KF (rock salt): share of F replaced by Br needed for a given volume per atom

The share of F replaced by Br is sought at which the volume per atom of KF (rock salt) comes to 18.16 Å³, to within 0.80 Å³. Runs use PBEsol with Quantum ESPRESSO 7.5. The entries for this crystal cover 0, 25, 50, 75 and 100 % and no other settings.

A first calculation at 100 % yields 34.77 Å³. A value above the target at the end of the range leaves only one direction open. The run with 50 % comes next and gives 28.53 Å³.

Right direction, not far enough: the next run is at 0 %, giving 18.52 Å³. With 18.52 Å³ at 0 %, the result is within tolerance, and the search ends after three runs.